This search finds the biaxial strain in the (010) plane for which the minimum direct gap of Al5GaN6 (Cm) equals 3.563 eV within 0.005 eV. Calculations: PBE, VASP 6.6.1. Calculations exist for -1.5, -1, -0.5 and 0 % and for no other settings.

We start at -1.5 %. The result is 3.661 eV. The first run used an end setting and gave a value that was too high. Only settings on one side remain. The next is -0.5 %, which gives 3.600 eV. The linear estimate is about +0.11 %. We use 0 %, the nearest setting, and obtain 3.563 eV. The target is met at 0 %, with 3.563 eV, after three runs.